Screening of crystals that contain tin for a given effective electron mass

This search looks for an effective electron mass of 0.240 mₑ, within 0.010 mₑ, among 11 crystals that contain tin. Each candidate is calculated in turn with LDA in FLEUR MaX-R8.1. Before computing these properties, we relaxed each structure with PBE. Earlier calculations give the band gap of each candidate, as listed below.

```
candidate          structure  band gap (eV)
SnPb2Te2Se             P-3m1          0.328
HfSnO4                 P-4m2          1.645
SiSnC2                P6_3mc          1.080
BaTiSnPbO6             F-43m          2.698
MgZnSn2O6                 R3          1.727
SrSnO3      cubic perovskite          0.795
BaCaSn2O6              Fm-3m          0.701
Hf2SnN4                 Imma          1.284
Si5SnC6                 P31m          2.367
CaTi2SnO6             P4/mmm          1.585
SnC7                   P-43m          1.401
```

The choice of candidates follows a trend in earlier results for crystals that contain tin. There, a larger band gap mostly comes with a larger effective electron mass. The first candidate is SiSnC2. Its effective electron mass comes out as 0.318 mₑ. Since the value is above the target, we try BaCaSn2O6, with a smaller band gap of 0.701 eV. This gives 0.158 mₑ. A linear estimate from the last two results suggests a band gap near 0.895 eV. The closest remaining candidate is SrSnO3, with 0.795 eV. Its result is 0.170 mₑ. The search ends without a match. The results so far and the search rule place the wanted crystal at a band gap between 0.795 eV and 1.080 eV. No untried candidate has a band gap in that range. The closest result was that of SrSnO3, at 0.170 mₑ.